The task is to find, among 12 crystals that contain germanium, one whose effective electron mass is 0.238 mₑ, within 0.040 mₑ. I calculate candidates one by one with PBEsol in CP2K. We already have the band gap for every candidate from earlier calculations. They are:

| candidate | band gap (eV) |
|---|---|
| Mg2GeO4 (I-42d) | 3.1 |
| TiGeO4 (R-3m) | 3.9 |
| Sr3GeSe (P3m1) | 0.4 |
| SiGeSnO6 (P2) | 2.7 |
| Y2SiGeO7 (Cm) | 4.3 |
| ZrTiGe2O6 (I4mm) | 1.5 |
| TiSi2GeO8 (Immm) | 1.5 |
| Hf2GeSn3N8 (Pm) | 0.7 |
| Ge3SnO8 (P2/m) | 0.6 |
| Si2GeC3 (P6_3mc) | 1.9 |
| Si2GeSnO8 (Pm) | 1.8 |
| TiSi2GeO8 (Imm2) | 1.7 |

I let earlier results for crystals that contain germanium guide the choice. In those, the effective electron mass is mostly larger where the band gap is larger. I start with TiGeO4, which gives 2.393 mₑ. Too high, so I move to a smaller band gap. Sr3GeSe has 0.4 eV and comes out at 0.164 mₑ. A straight line through the last two results puts the target at a band gap of about 0.5 eV. Of the crystals left, Ge3SnO8 comes nearest (0.6 eV), and it gives 0.159 mₑ. Ge3SnO8 breaks the rule of thumb and lands further from the target. The band gap is only part of it. Since the result lies below the target, I pick Hf2GeSn3N8, whose band gap is larger at 0.7 eV. It gives 0.240 mₑ. That is within the tolerance, so this is the crystal the search was for.